Which of 16 crystals of space group Pm has a mean nearest-neighbour distance of 2.2975 Å, to within 0.0400 Å? To answer this, the mean nearest-neighbour distance is calculated for individual candidates in turn, using PBE in GPAW 26.7.0.

The mean atomic mass of each candidate is already known and is listed below.

| candidate | mean atomic mass (u) |
|---|---|
| Al3SbAs2 | 59 |
| Pd2PtIrSi4 | 89 |
| Zr3TaSi2Ge2 | 82 |
| BiSb3Te4Se2 | 124 |
| Si5SnC6 | 28 |
| MnZnCo2F8 | 33 |
| LaLu2YO6 | 67 |
| Pt5IrSiGe2 | 149 |
| Si3Sn2C3 | 45 |
| ScAl2BN4 | 21 |
| Si5GeSnC5 | 33 |
| Si3Ge3N8 | 30 |
| ScBiSb2Te4Se2 | 117 |
| Be2Ge2AsP3 | 41 |
| CoNi2PtSi4 | 60 |
| Al3BAs4 | 49 |

Within crystals of space group Pm, earlier results show a larger mean nearest-neighbour distance for most of those with a higher mean atomic mass. This serves as a guide in choosing among the candidates.

A first calculation, for BiSb3Te4Se2, gives 2.9266 Å.

To lower the result, the next crystal has a lower mean atomic mass: Al3SbAs2, at 59 u. Its calculation gives 2.5133 Å.

Using a linear estimate from the last two results, the target corresponds to a mean atomic mass of about 25 u. Si5SnC6 is closest with 28 u, and its calculation yields 1.9105 Å.

From a straight line through the previous two results, the target should lie at a mean atomic mass of about 48 u. The nearest remaining crystal, Al3BAs4 at 49 u, gives 2.2954 Å.

This crystal matches the target of 2.2975 Å within the tolerance. The search ends after four runs.